Among 9 crystals that contain tungsten, which one has a formation energy of -0.21 eV/atom (within 0.03 eV/atom)? We compute candidates singly with rev-vdW-DF2 in CP2K 2026.2. From earlier calculations we already know the mean nearest-neighbour distance of every candidate. The table collects these values.

| candidate | structure | mean nearest-neighbour distance (Å) |
|---|---|---|
| WGe2 | I4/mmm | 2.71 |
| ZrW2S6 | P-3m1 | 2.47 |
| ZrWN2 | P-3m1 | 2.22 |
| WSnS4 | P-3m1 | 2.52 |
| W3SnSe8 | Pmm2 | 2.58 |
| NbWTeS3 | P3m1 | 2.51 |
| W2Te3S | Pm | 2.63 |
| TaNbW2Si5 | Cm | 2.58 |
| ReW3Se6S2 | P3m1 | 2.51 |

Earlier results for crystals that contain tungsten show that those with a larger mean nearest-neighbour distance mostly have a higher formation energy. We use this to guide the choice.

First we compute WSnS4 and find a formation energy of -0.43 eV/atom. The result falls short of the target. Next comes W3SnSe8, whose mean nearest-neighbour distance is larger at 2.58 Å, and it yields -0.27 eV/atom. That is too low, so we take a crystal with a larger mean nearest-neighbour distance: W2Te3S, with 2.63 Å. It gives -0.18 eV/atom. That matches the target -0.21 eV/atom within the tolerance, and the search stops at this crystal after three runs.